At which strain along [0001] under uniaxial stress does the volume per atom of In2SbP (R3m) come to 30.397 Å³, within 0.020 Å³? This question is answered here with vdW-DF-cx calculations in SIESTA. Only the settings -1.5, -0.75, 0, +0.75 and +1.5 % were available for the runs.

The first run, at 0 %, gives 30.605 Å³. It is known that stretching a crystal usually gives it more volume. As the current value was too high, this pointed towards −1.5 %, and that run returned 30.384 Å³.

That is within the tolerance, so this run concluded the search. From interpolation between the runs, the setting that gives exactly 30.397 Å³ is about −1.412 %.